## Finding the biaxial strain in the (0001) plane that gives Si3Ge (R3m) a prescribed band gap

The band gap of Si3Ge (R3m) is to be brought to 0.388 eV, with a tolerance of 0.020 eV, by varying the biaxial strain in the (0001) plane. All values are obtained from PBE calculations in GPAW. It is assumed that runs are possible at 0, +1.5, +3 and +4.5 % and at no other settings.

The first run, at +1.5 %, gives 0.530 eV.

The value exceeds the target, but one run does not show which way to go. A further run at 0 % is made, and 0.557 eV is obtained.

A step in the opposite direction is required, and so +3 % is chosen. It yields 0.397 eV.

This is within the tolerance, and the search is ended.